PBEsol calculations in VASP 6.6.1 are used to find the share of As replaced by Sb at which GaIn5As6 (Cm) has a volume per atom of 27.414 Å³, to within 0.300 Å³. Calculations can be done at 0, 16.7, 50, 83.3 and 100 % only.

First run at 16.7 %: 28.258 Å³. Above target. To find the direction, a second run at 0 %: 27.284 Å³. That is near enough to 27.414 Å³, so the search ends after two runs.